Finding the strain along [100] under uniaxial stress that gives WMoSe2S2 (Pm) the wanted density

This entry tracks the search for the strain along [100] under uniaxial stress that brings the density of WMoSe2S2 (Pm) to 7.379 g/cm³, within 0.009 g/cm³, using PBE+D3(BJ) calculations in the unnamed code. Runs exist for 0, +1.5, +3 and +4.5 % and for no other settings.

A first calculation at 0 % comes out at 7.510 g/cm³. The value so far is too high. Since stretching a crystal usually lowers its density, the next setting to try is +3 %, which gives 7.384 g/cm³. That is within the tolerance, so the search stops here.